For PbTe (rock salt), the pressure is sought at which the mean nearest-neighbour distance equals 3.1721 Å within a tolerance of 0.0020 Å. The calculations are done with LDA in GPAW 26.7.0. Runs are possible at 0, 0.5, 1 and 1.5 GPa, and at no intermediate or other setting.

A first run is made at 0 GPa. It gives 3.1819 Å. It is known that pressure usually brings the atoms closer together. As the value so far is too high, the next setting lies on the side this indicates, and the run at 1 GPa gives 3.1613 Å. A linear estimate from the last two results places the target at about 0.48 GPa. The closest setting available, 0.5 GPa, gives 3.1713 Å. This is within the tolerance, and the search ends here.

The runs described above are listed in the table below, in the order in which they were carried out.

| pressure (GPa) | mean nearest-neighbour distance (Å) |
|---|---|
| 0 | 3.1819 |
| 1 | 3.1613 |
| 0.5 | 3.1713 |